The share of Sn replaced by Mg at which SnSe (rock salt) reaches a target lattice parameter a

The lattice parameter a of SnSe (rock salt) is calculated at several values of share of Sn replaced by Mg with WC in SIESTA 5.4.2, until it reaches 5.800 Å to within 0.030 Å. Runs can be carried out at 0, 25, 50, 75 and 100 %, and nowhere in between.

The first run, at 75 %, gives 5.662 Å.

The value is below the target. One run alone does not indicate the direction, so a second is made at 25 %, giving 5.910 Å.

A linear estimate from the last two runs puts the target at roughly 47 %. The closest setting available is 50 %, and it gives 5.798 Å.

This meets the target within the tolerance, so the search is complete after three runs.